We used ABINIT 10.8.3 with PBE to work out which pressure gave ZrO2 (fluorite) a change in volume per atom of -3.109 %, allowing 0.200 % either way. Only the settings 4, 8, 12 and 16 GPa are admissible for the calculations.

The first run, at 4 GPa, gave -1.635 %. That first run, at the outermost setting, gave a value that was too high. Nothing lay past it, so we went the other way to 12 GPa, and the result was -4.526 %.

From the last two runs, a linear estimate gave about 8.1 GPa. We could not run exactly there, so we took 8 GPa and got -3.134 %. That landed within the tolerance, which ended the search.